## Screening films that contain selenium for a target electron affinity

Using PBE in VASP 6.6.1, we calculate the electron affinity of 13 films that contain selenium one by one until we find an electron affinity of 3.032 eV within 0.080 eV. Earlier calculations give the band gap of each candidate, as listed in the table below.

```
candidate        crystal structure    film  band gap (eV)
SnPb4Se5(11-20)               R-3m   8.7 Å          0.947
Na2Se(110)            antifluorite   4.8 Å          2.085
Cd5SeS4(11-20)                 R3m   6.3 Å          1.689
Ge4Se5S3(100)                   C2   5.1 Å          0.793
Pb2SeS(100)                   Pmmn   4.3 Å          1.664
Pb5SeS4(010)                  C2/m   8.6 Å          1.351
NaSbSeS(11-20)                 R3m   4.1 Å          1.860
BaSeS(010)                      Cc   4.9 Å          1.678
Sn2TeSe(11-20)                R-3m   4.4 Å          1.093
SiSe2(110)                   I-42d   8.5 Å          1.862
ZnCdSeS(11-20)                 R3m   8.2 Å          1.707
Mg3SeO2(11-20)               P-3m1   6.6 Å          0.723
Li2Se(110)            antifluorite  17.0 Å          3.137
```

In earlier work on films that contain selenium, crystals with a larger band gap mostly had a smaller electron affinity. We rely on this trend, within films that contain selenium, to pick the next candidate.

The first candidate is SiSe2(110), and its electron affinity comes out as 4.301 eV. The value exceeds the target. Next is Li2Se(110), with a larger band gap, namely 3.137 eV. The calculation gives 2.133 eV. As the value falls short of the target, the next candidate is chosen with a smaller band gap. This is Na2Se(110) (2.085 eV), which yields 2.283 eV. So the search finds nothing. Taken together, the results and the search rule say the band gap of the wanted crystal should lie between 1.862 eV and 2.085 eV. When we check the candidates still left, none lies in that range. For the record, the best result was 2.283 eV, for Na2Se(110).